Our task is to find a crystal. It should have a transverse speed of sound of 1.57 km/s, within 0.06 km/s. The candidates are 11 crystals that contain copper, and we calculate them one by one with PET-OMat-S in UPET. Each candidate has a known mean atomic mass. The following table lists them.

| candidate | structure | mean atomic mass (u) |
|---|---|---|
| AlCuRh | Pmmm | 64.5 |
| Fe4NiCu2Pt | Amm2 | 75.5 |
| CuAuSb2 | P-3m1 | 126.0 |
| FeCo2Cu | P4/mmm | 59.3 |
| Al2CuRh | Heusler | 55.1 |
| MgCu2 | P6/mmm | 50.5 |
| Cu2PtW | P4/mmm | 126.5 |
| InCu2Ag | P-3m1 | 87.4 |
| GaCuS2 | I-42d | 49.3 |
| InCuSe2 | I-42d | 84.1 |
| Nb3Co6CuW3 | Cm | 96.0 |

Here is a useful pattern from earlier results. Among crystals that contain copper, the transverse speed of sound is mostly lower when the mean atomic mass is higher. This guides the search.

First we calculate Nb3Co6CuW3. The result is 2.94 km/s.

This result is too high. So we pick a crystal with a higher mean atomic mass. We choose Cu2PtW, whose mean atomic mass is 126.5 u. It gives 1.57 km/s.

This is the crystal we were looking for. The search stops here.